For Ga2InAsP2 (P3m1), we look for the pressure that brings the mean nearest-neighbour distance to 2.381 Å, within 0.003 Å. The runs are done with PBEsol in VASP 6.6.1. Runs can only be done at 0, 2, 4 and 6 GPa. Nothing in between is available.

Starting at 2 GPa, the calculation returns 2.399 Å. The value so far is too high. Since pressure usually brings the atoms closer together, the next run moves to 6 GPa, which gives 2.364 Å. Joining the last two results by a straight line gives about 4.1 GPa for the target. At 4 GPa, the nearest setting, the result is 2.380 Å. That is close enough to the target of 2.381 Å, so the search stops here after three runs.